Matching a target surface energy within a set of films with (311) faces

Here the search is over 11 films with (311) faces for a surface energy of 0.49 J/m², allowing 0.08 J/m². The calculations are done one at a time with EAM in LAMMPS. For each candidate we already have the mean nearest-neighbour distance from earlier calculations:

```
candidate   crystal structure    film  mean nearest-neighbour distance (Å)
Nb(311)                   bcc   5.0 Å                               2.4574
W(311)                    bcc  13.9 Å                               2.6852
Cu(311)                   fcc  10.7 Å                               2.5124
FeNi3(311)         Cu3Au type   5.3 Å                               2.4265
Ni(311)                   fcc  11.5 Å                               2.4527
Mg(311)                   fcc   8.1 Å                               3.1324
Al(311)                   fcc   6.1 Å                               2.8368
Ag(311)                   fcc  12.2 Å                               2.8529
CuAu3(311)         Cu3Au type   6.0 Å                               2.6310
Au(311)                   fcc   6.2 Å                               2.6934
Ru(311)                   fcc   9.2 Å                               2.6847
```

Earlier results for films with (311) faces suggest that a larger mean nearest-neighbour distance usually goes with a lower surface energy, and we use that to guide the choice.

The first candidate is FeNi3(311), with a surface energy of 2.06 J/m². This is too high. Going to a larger mean nearest-neighbour distance leads to Ag(311), at 2.8529 Å, which gives 0.76 J/m². That is too high, so the next candidate should have a larger mean nearest-neighbour distance: Mg(311), with 3.1324 Å. It gives 0.45 J/m². This crystal matches the target within tolerance, which ends the search.